Using ABINIT with G0W0@PBE, we search for the pressure that brings the band gap of BaMg2Sb2 (P-3m1) to 1.28 eV within 0.01 eV. Before these calculations, each structure was relaxed with PBEsol. Calculations are available only at 0, 1.5, 3 and 4.5 GPa.

We begin at 0 GPa and obtain 1.37 eV. The first run, at an extreme setting, gave a value too high, so only settings on one side remain. 3 GPa is next and gives 1.28 eV. This meets the target: 3 GPa gives 1.28 eV, after two runs in total.